Calculations with LDA in VASP were run one candidate at a time to find which of 14 films with (010) faces gives a band gap of 2.89 eV within 0.10 eV.

Earlier calculations had given the following values of mean nearest-neighbour distance for the candidates.

| candidate | crystal structure | film | mean nearest-neighbour distance (Å) |
|---|---|---|---|
| LaYSc2O6(010) | Cm | 5.1 Å | 2.02 |
| Ti3AlCu2(010) | Pmmn | 4.2 Å | 2.53 |
| CuAuSn2(010) | Pnnm | 14.4 Å | 2.63 |
| MnNiP(010) | Pnma | 3.4 Å | 2.22 |
| Ta2O5(010) | Cmmm | 6.5 Å | 1.92 |
| MgZnO2(010) | Cm | 6.5 Å | 1.89 |
| HfTiSi2(010) | P2_1/m | 5.5 Å | 2.46 |
| Al3Sb2As(010) | Imm2 | 12.7 Å | 2.52 |
| Li2TaNbN4(010) | C2/m | 7.6 Å | 2.01 |
| HfSnS3(010) | Pnma | 7.4 Å | 2.40 |
| Si2N2O(010) | Cmc2_1 | 8.2 Å | 1.64 |
| TiSi(010) | – | 10 Å, Ti at the surface | 2.60 |
| LaYO3(010) | P2_1/m | 7.5 Å | 2.20 |
| MgZn2S3(010) | Cm | 5.7 Å | 2.27 |

Earlier results for films with (010) faces showed that those with a larger mean nearest-neighbour distance mostly had a smaller band gap. This trend was used to choose the next candidate.

Run one was done for MnNiP(010) and gave 0.00 eV.

To bring the value up, a smaller mean nearest-neighbour distance was needed. MgZnO2(010), at 1.89 Å, was calculated and returned 2.14 eV.

Too low. The next candidate, Si2N2O(010), had a smaller mean nearest-neighbour distance (1.64 Å) and gave 2.97 eV.

The requirement was met, and no further crystals were examined.